Screening crystals that contain tungsten by their band gap

The target is a band gap of 1.8 eV, with a tolerance of 0.1 eV. There are 9 crystals that contain tungsten to choose from. We calculate them one at a time, with HSE06@PBE in GPAW. The structures used here were not relaxed with the same method. They were relaxed beforehand with rev-vdW-DF2. The table below lists the mean atomic mass of every candidate. These values are already known.

| candidate | mean atomic mass (u) |
|---|---|
| W3MoS8 (P-6m2) | 75.33 |
| W2Mo2Te7Se (Pm) | 127.65 |
| W4Te3Se5 (Pm) | 126.08 |
| W4Te5Se3 (Pm) | 134.19 |
| WMo3Se8 (P-6m2) | 91.95 |
| WMoO6 (Pm) | 46.97 |
| WO2F2 (Pmc2_1) | 50.77 |
| WTeS (Pm) | 114.50 |
| W2Mo2TeSe7 (Pm) | 103.33 |

The mean atomic mass is a good guide here. For crystals that contain tungsten, earlier results show that a higher mean atomic mass mostly means a smaller band gap. We choose candidates with this in mind. We start with WMo3Se8. The calculation gives 1.3 eV. This result is too low. So we pick a crystal with a lower mean atomic mass. We choose W3MoS8, whose mean atomic mass is 75.33 u. It gives 1.4 eV. The result is below what we want. We turn to WO2F2, which has a lower mean atomic mass of 50.77 u. Its calculation gives 3.7 eV. After three runs, the search has not found the crystal it was looking for. The search rule and the results so far both point to a mean atomic mass between 50.77 u and 75.33 u. We checked the remaining candidates against this range. None of them falls inside it. For comparison, the closest result was 1.4 eV, for W3MoS8.